For BN (zinc blende), the share of B replaced by Al is sought at which the shear modulus comes to 164.54 GPa (within 2.00 GPa). Calculations with PET-OMAD-S in UPET were used for this. The available settings are limited to 0, 25, 50, 75 and 100 %.

At 25 %, a value of 228.15 GPa is obtained.

Too high a value is obtained. To find the direction, a further run was made at 75 %, with a result of 159.22 GPa.

Since the target falls between the values obtained at 25 % and 75 %, a run at 50 % was made, giving 165.24 GPa.

With this, the tolerance is satisfied and the search was stopped.

Interpolating between the runs, a value of exactly 164.54 GPa is estimated at about 52.9 %.

For reference, the complete set of runs is given below, in the order in which they were performed.

| share replaced (%) | shear modulus (GPa) |
|---|---|
| 25 | 228.15 |
| 75 | 159.22 |
| 50 | 165.24 |